The aim is a volume per atom of 11.844 Å³ for V3Ni2 (I4/mmm), with a tolerance of 0.008 Å³. The required strain along [001] under uniaxial stress is located by a series of PBEsol calculations in the unnamed code. The settings considered here are restricted to -1, 0, +1 and +2 %.

At 0 %, a value of 11.741 Å³ is obtained. It is known that stretching a crystal usually gives it more volume. With the current value too low, the calculation was therefore repeated at +2 %, which yielded 11.846 Å³. The target is thus reached within the tolerance, and the search was completed after two runs.